Using PET-MAD-S 1.6 in UPET 0.3.1, we look for the biaxial strain in the (010) plane that gives CdHgTeSe (Pmm2) a mean nearest-neighbour distance of 2.714 Å, within 0.002 Å. We are restricted to the settings -4.5, -3, -1.5 and 0 %, since these are the only ones for which calculations can be run.

At 0 %, the starting point, the result is 2.725 Å. The value so far is too high. Since stretching a crystal usually moves its atoms apart, the next setting lies on the side that corrects this, and it is -1.5 %. It gives 2.714 Å. With this result inside the tolerance, the search is complete. It took two runs.